This search looked for a crystal among 9 crystals of three elements whose refractive index was 1.97 to within 0.02. Each candidate was calculated separately with PBE in the unnamed code. Before these calculations, the structures had been relaxed with PBEsol.

Values of minimum direct gap for each candidate, taken from earlier calculations, were as follows.

| candidate | minimum direct gap (eV) |
|---|---|
| TiSi2O6 (C2) | 4.365 |
| MgTiO3 (R-3) | 3.659 |
| MgGeO3 (R-3) | 4.140 |
| Ag2SO4 (Fddd) | 1.486 |
| Na2CO3 (C2/m) | 4.141 |
| Li2SO4 (Fddd) | 6.300 |
| Na2SO4 (Fddd) | 5.231 |
| Na6S5O (P31m) | 1.309 |
| Si3GeO8 (C2/m) | 3.902 |

Earlier results for crystals of three elements showed that those with a larger minimum direct gap mostly had a lower refractive index. This guided the choice of candidates.

Starting with MgTiO3, the result was 2.17. To bring the value down toward the target, Na2SO4 was taken next for its larger minimum direct gap of 5.231 eV. The result was 1.50. A straight line through the last two results put the target at a minimum direct gap of about 4.128 eV. Of the remaining candidates, MgGeO3 came nearest, with 4.140 eV, and it gave 1.90. A straight line through the last two results gave about 3.949 eV for the minimum direct gap at the target. The candidate left closest to this was Si3GeO8, at 3.902 eV, and it gave 1.91. Outcome of the search: no match. Following the results and the rule used to choose candidates, the minimum direct gap of the wanted crystal was expected to lie between 3.659 eV and 3.902 eV. No untried candidate was in that window. The closest value, 1.91, came from Si3GeO8.